For Hf2TiN3 (Immm), we looked for the biaxial strain in the (001) plane at which the density was 11.27 g/cm³, give or take 0.02 g/cm³. We ran PET-OMat-S in UPET 0.3.1 at one setting after another. We restricted ourselves to -1.6, -0.8, 0, +0.8 and +1.6 %, because no calculations could be carried out at any other setting.

At -1.6 %, the first calculation gave 11.38 g/cm³.

At this point the value was too high. We knew that stretching a crystal usually lowers its density, so we chose -0.8 % as the next setting, on the side that this pointed to. It gave 11.27 g/cm³.

That was close enough, and the search ended here.